**Finding the strain along [0001] under uniaxial stress that gives Cd6HgTe7 (R3m) a chosen mean nearest-neighbour distance**

The question here is at which strain along [0001] under uniaxial stress the mean nearest-neighbour distance of Cd6HgTe7 (R3m) reaches 2.875 Å, within 0.001 Å. We answer it with PBE calculations in Quantum ESPRESSO 7.5. Keep in mind that runs are possible only at -3, -1.5, 0, +1.5 and +3 %, and at no other setting.

We begin at 0 %, which gives 2.871 Å. Here the physics tells us where to go: stretching a crystal usually moves its atoms apart. Our value is too low, so we step to +3 % and get 2.879 Å. The linear estimate from the last two runs is about +1.5 %. We take +1.5 %, the nearest setting we have, which gives 2.876 Å. Close enough, so no further runs are needed.